Using PBEsol in ABINIT 10.8.3, I looked for the share of Al replaced by Ga that brings the lattice parameter a of AlN (rock salt) to 4.22 Å, to within 0.01 Å. Keep in mind that we can run it at 0, 25, 50, 75 and 100 %, and at no other setting.

The first run was at 0 %, with a result of 4.04 Å. The first run was at one end of the available settings, and its result came out too low. That leaves only the settings on one side, so the next run used 50 %, which gives 4.14 Å. Drawing a straight line through the last two results puts the target at roughly 90 %. The closest setting I could use was 100 %, and it gave 4.22 Å. That meets the target within the tolerance, so there was no need to go further. In all, the search used three runs.